At which strain along [001] under uniaxial stress does TaNO (P2_1/c) reach a minimum direct gap of 2.486 eV, within 0.010 eV? We settle this with r2SCAN calculations done in VASP. The available settings are -3.6, -2.4, -1.2 and 0 %, and any answer must come from this list.

Our first calculation was done at 0 %. It gives 2.550 eV.

The first run already used the setting at the end of the range, and its value came out too high. Only settings on one side remain, so the next run used -2.4 %, which gave 2.402 eV.

A linear estimate from the two most recent runs gives about -1.0 %. The nearest available setting is -1.2 %, which yields 2.488 eV.

The value is within the tolerance, and we stopped the search at this point, after three runs in total.